Search for a specified minimum direct gap among crystals of space group Pmm2

Which of 11 crystals of space group Pmm2 has a minimum direct gap of 0.648 eV, to within 0.050 eV? To answer this, the minimum direct gap is calculated for individual candidates in turn, using LDA in CP2K 2026.2. The table below lists the mean nearest-neighbour distance of each candidate, as known from earlier calculations.

```
candidate	mean nearest-neighbour distance (Å)
In2BrClO2	2.2822
Ga2In2AsP3	2.4126
Al2GaInP4	2.3656
SiGe7	2.3967
Al3InP4	2.3671
Al2GaBSb4	2.5175
CdPbSeS	2.6208
ZnCd2SnO4	2.0381
AlGa5Sb5As	2.5842
Y2ScAlN4	2.0718
Zn4TeSe3	2.4442
```

Within crystals of space group Pmm2, earlier results show a smaller minimum direct gap for most of those with a larger mean nearest-neighbour distance. This serves as a guide in choosing among the candidates.

Starting with Al2GaBSb4, the calculation yields a minimum direct gap of 0.261 eV. To raise the result, the next crystal has a smaller mean nearest-neighbour distance: Ga2In2AsP3, at 2.4126 Å. Its calculation gives 0.487 eV. A linear estimate from the last two results places the target near a mean nearest-neighbour distance of 2.3379 Å. The closest remaining candidate is Al2GaInP4, at 2.3656 Å. Its result is 1.520 eV. Using a linear estimate from the last two results, the target corresponds to a mean nearest-neighbour distance of about 2.4053 Å. SiGe7 is closest with 2.3967 Å, and its calculation yields 0.623 eV. This is the crystal in question, and no further candidates are examined.